The exercise asked which of 10 crystals of space group P2/m that contain nitrogen had a band gap of 1.818 eV, within 0.100 eV. The band gap was calculated with r2SCAN in VASP 6.6.1, one candidate at a time. We took the crystal structures as previously relaxed with PBEsol.

The table below listed the candidates with their mean atomic mass, which was known before the search began.

```
candidate,mean atomic mass (u)
Zr7HfN8,58
Y4Sc3AlN8,39
Sc3GaIn2N6,43
Sc2AlInN4,36
Y4Sc3InN8,45
Al5InN6,28
YAl5N6,26
HfTi2NbN4,53
YScAl2N4,30
Y4Sc3GaN8,42
```

Among crystals of space group P2/m that contain nitrogen, earlier results showed that the band gap was mostly smaller where the mean atomic mass was higher. The search followed this trend. The search started with Y4Sc3AlN8. Its band gap was 0.487 eV. Since the value was below the target, the search moved to a lower mean atomic mass with Al5InN6, at 28 u, which gave 4.162 eV. A straight line through the last two results put the target at a mean atomic mass of about 35 u. Of the remaining candidates, Sc2AlInN4 came nearest, at 36 u, and gave 1.841 eV. The value was close enough to 1.818 eV, and the search stopped with this crystal.